Which of 11 crystals that contain oxygen has an exciton binding energy of 0.931 eV, within 0.040 eV? We calculate the exciton binding energy candidate by candidate with HSE06+BSE in VASP 6.6.1. A relaxation with HSE06 precedes these calculations and fixes the structures. Earlier calculations give the refractive index at 589 nm with excitons for every candidate, as the following table shows.

| candidate | refractive index at 589 nm, with excitons |
|---|---|
| TiSiO4 (F-43m) | 1.69 |
| MgHfO3 (R-3) | 2.03 |
| ZrTiZn2O6 (R3) | 2.25 |
| YAgO2 (P6_3/mmc) | 2.32 |
| MgTi2O5 (Cmcm) | 2.30 |
| K5Li3O4 (P-43m) | 2.02 |
| SnSiO4 (P6_3) | 1.60 |
| Sr2ZrHfO6 (I4/m) | 2.16 |
| CaO (rock salt) | 2.00 |
| ScInB2O6 (R-3) | 1.94 |
| Ba2ZrTiO6 (Cmcm) | 2.35 |

Among crystals that contain oxygen, a higher refractive index at 589 nm with excitons has mostly gone together with a smaller exciton binding energy in earlier results, and the search makes use of this.

The first candidate is ScInB2O6, and its exciton binding energy comes out as 1.243 eV. To lower the result, we pick MgHfO3, whose refractive index at 589 nm with excitons is higher at 2.03. The calculation gives 0.997 eV. The result lies above the target. We move to a higher refractive index at 589 nm with excitons and choose Sr2ZrHfO6 (2.16), which yields 0.555 eV. After three runs, we stop the search. Judging from the results and the rule that guides the search, the wanted crystal has a refractive index at 589 nm with excitons between 2.03 and 2.16. No remaining candidate has a refractive index at 589 nm with excitons in this interval. Of the computed crystals, MgHfO3 comes closest, with 0.997 eV.